The aim here is to find the pressure at which the density of In5SbP2N2 (R3m) reaches 5.91 g/cm³ within 0.02 g/cm³, using SevenNet-l3i5+D3(BJ) calculations in SevenNet 0.13.0. Runs are available at 0, 1, 2, 3 and 4 GPa and at no other settings, which means the setting in question can only be one of these.

At 4 GPa, the first value obtained is 6.14 g/cm³. It is known that pressure raises the density. With the current value too high, this pointed the search toward 3 GPa, and the run there gave 6.06 g/cm³. Drawing a straight line through the two most recent points puts the target at roughly 1.1 GPa, and the run at 1 GPa, the nearest available setting, yields 5.90 g/cm³. That is close enough to 5.91 g/cm³ to fall within the tolerance, and no further runs were needed.